Candidates: 11 crystals of three elements. The Debye temperature of each is calculated in turn with PBEsol in SIESTA 5.4.2 until one reaches 303.3 K within 20.0 K. Known volumes per atom of the candidates, from earlier calculations, are as follows.

```
candidate	structure	volume per atom (Å³)
Li2AgCl3	Immm	18.2
PbZrO3	cubic perovskite	14.3
In4Sb3P	P-43m	32.5
NaGaS2	I4/mcm	19.5
LiAlO2	R-3m	8.2
Lu2MgAl	Heusler	22.4
Cu2AgRh	P2/m	13.4
TiVGe2	Pmmm	14.9
HfMoN2	P-6m2	10.8
KInSn	half-Heusler	32.7
Ga2CO	P-6m2	11.8
```

The choice of candidate follows a trend seen in earlier results for crystals of three elements. There, a larger volume per atom mostly comes with a lower Debye temperature.

Starting with In4Sb3P, the calculated Debye temperature is 210.8 K. To raise the value, a crystal with a smaller volume per atom is taken: Lu2MgAl, at 22.4 Å³. Its result is 265.8 K. A straight line through the last two results places the target at a volume per atom of about 15.5 Å³. Of the remaining candidates, TiVGe2 is nearest, at 14.9 Å³, and gives 410.3 K. Joining the last two results by a straight line gives a volume per atom of roughly 20.5 Å³ for the target. The closest candidate left is NaGaS2, with 19.5 Å³. It gives 300.6 K. The target of 303.3 K is met by this crystal, and the search stops here.